## Finding the biaxial strain in the (001) plane that gives WTe2 (Pmn2_1) a chosen mean nearest-neighbour distance

We seek the biaxial strain in the (001) plane at which WTe2 (Pmn2_1) has a mean nearest-neighbour distance of 2.741 Å, to within 0.001 Å, and we use rev-vdW-DF2 in VASP to find it. Our calculations admit no settings other than -3.6, -2.4, -1.2 and 0 %.

We start the search at 0 %, which gives 2.759 Å. The value so far is too high. Since stretching a crystal usually moves its atoms apart, the next run moves to -2.4 %, which gives 2.746 Å. Drawing a straight line through the last two results, we expect the target at about -3.3 %. The nearest setting we can use is -3.6 %, which yields 2.740 Å. With this value inside the tolerance, the search stops. It takes three runs in all.